We want to know at which biaxial strain in the (0001) plane the volume per atom of Zn2Cd4Se3S3 (P3m1) reaches 24.62 Å³, within 0.05 Å³. We answer this with Stillinger-Weber calculations in LAMMPS 22 Jul 2025. Runs are available at -0.75, 0, +0.75 and +1.5 % and at no other settings.

The search opens with a run at +1.5 %, which gives 25.02 Å³. The value obtained so far is too high. Since stretching a crystal usually gives it more volume, the next run uses 0 %, which gives 24.52 Å³. With the target between the values at 0 % and +1.5 %, the next setting is +0.75 %, inside that range, and it yields 24.77 Å³. The target of 24.62 Å³ is bracketed by the results of the adjacent settings 0 % and +0.75 %, and neither result lies within the tolerance. This ends the search without a match. The best available is 0 %, with 24.52 Å³, while a straight line between the two results gives about +0.30 % as the setting that would reach the target.

Each of the runs above appears in the table below, in the order it was made.

| strain (%) | volume per atom (Å³) |
|---|---|
| 1.5 | 25.02 |
| 0 | 24.52 |
| 0.75 | 24.77 |